Among 17 films with (110) faces, one with an ionisation energy of 4.4 eV (within 0.2 eV) is sought. Candidates are calculated one after the other with HSE06@PBE in GPAW 26.7.0. The structures used were not relaxed with the present method but had been relaxed earlier with LDA.

The following table lists the previously calculated band gap of each candidate.

| candidate | crystal structure | film | band gap (eV) |
|---|---|---|---|
| Na2S(110) | antifluorite | 6.8 Å | 3.052 |
| SrF2(110) | fluorite | 8.0 Å | 7.564 |
| SrO(110) | rock salt | 9.0 Å | 3.008 |
| ZrO2(110) | I4_1/amd | 7.0 Å | 5.295 |
| NbBO4(110) | I4_1/amd | 8.7 Å | 4.855 |
| AlAgTe2(110) | I-42d | 13.2 Å | 2.113 |
| Ga2SbAs(110) | – | 9 Å, As at the surface | 1.134 |
| AlN(110) | zinc blende | 4.6 Å | 2.902 |
| PbSe(110) | rock salt | 8.7 Å | 1.502 |
| In2Si2O7(110) | C2/m | 15.4 Å | 4.421 |
| Al2Ga3N5(110) | – | 8 Å, Al at the surface | 2.935 |
| ZrSnS4(110) | Imma | 5.1 Å | 1.913 |
| SiO2(110) | C222_1 | 4.3 Å | 7.466 |
| MgZnO2(110) | P4/mmm | 6.3 Å | 3.025 |
| MgO(110) | zinc blende | 11.2 Å | 4.605 |
| In3SbP2(110) | – | 12 Å, Sb at the surface | 0.910 |
| ZrHfO4(110) | I4_1/a | 3.5 Å | 5.522 |

Since earlier results for films with (110) faces show that a higher ionisation energy is mostly found together with a larger band gap, the candidates were chosen accordingly.

1. ZrHfO4(110) was calculated first and gives 7.1 eV.
2. Too high a value is obtained, so the search moves to a smaller band gap. AlAgTe2(110), at 2.113 eV, gives 5.8 eV.
3. This is too high, so a crystal with a smaller band gap is taken next: In3SbP2(110), with a band gap of 0.910 eV. It gives 4.5 eV.

This is therefore the crystal that was being looked for, with the target of 4.4 eV met within tolerance.